Finding the biaxial strain in the (10-10) plane that gives Sn4SeS7 (R3m) the band gap we want

At which biaxial strain in the (10-10) plane does Sn4SeS7 (R3m) reach a band gap of 0.700 eV, within 0.010 eV? We answer that by running LDA calculations in SIESTA. The runs are limited to -2.4, -1.6, -0.8 and 0 %, with nothing in between.

First try: -1.6 %, which gives 0.553 eV. That's too low, and from one run we can't tell which way to go, so we try -2.4 %. It gives 0.480 eV.

A straight line through the last two runs hits the target at about +0.01 %. The nearest setting we can use is 0 %, which gives 0.696 eV. That lands inside the tolerance around the target of 0.700 eV, so we stop.